Finding a crystal with a set elastic constant C12 among crystals that contain oxygen

The question is which of 11 crystals that contain oxygen has an elastic constant C12 of 109.26 GPa, within 2.00 GPa. I answer it by calculating the candidates one after another with r2SCAN in VASP.

Earlier calculations already provide the volume per atom of each candidate. I list these values here.

\begin{tabular}{lr}
\hline
candidate & volume per atom (Å³) \\
\hline
SrFeO3 (cubic perovskite) & 11.3 \\
BaGeO3 (cubic perovskite) & 12.1 \\
TiGeO4 (F-43m) & 22.9 \\
SrHfO3 (cubic perovskite) & 13.8 \\
NiO (rock salt) & 9.2 \\
VO2 (Fd-3m) & 11.2 \\
LaAlO3 (cubic perovskite) & 10.8 \\
CoPtO2 (R-3m) & 10.3 \\
NbO (Pm-3m) & 12.5 \\
ZrTiPb2O6 (P4/mmm) & 13.4 \\
LaAlPbO4 (I4mm) & 12.9 \\
\hline
\end{tabular}

Earlier results for crystals that contain oxygen indicate that the elastic constant C12 tends to be lower when the volume per atom is larger, so I chose candidates with this in mind.

1. I started with BaGeO3. Its elastic constant C12 comes out as 115.50 GPa.
2. The value is above the target. I therefore chose LaAlPbO4, with its larger volume per atom of 12.9 Å³, and got 107.66 GPa.

This crystal is the one that matches the target of 109.26 GPa, so the search is complete.